Using vdW-DF-cx in SIESTA, I searched for the biaxial strain in the (001) plane at which MgSn5O6 (P4mm) has a band gap of 0.261 eV, within 0.020 eV. All calculations start from structures already relaxed with r2SCAN+D3(BJ). Settings other than -1.5, -0.75, 0, +0.75 and +1.5 % could not be run, so only those values are covered.

I began at +1.5 % and got 0.682 eV. With the first run at the end of the range already too high, the search could only move one way. Running +0.75 % gave 0.573 eV. A straight line through the last two runs reaches the target at about −1.40 %. The nearest available setting is −1.5 %, which gives 0.250 eV. That matches 0.261 eV within tolerance, so the search is done.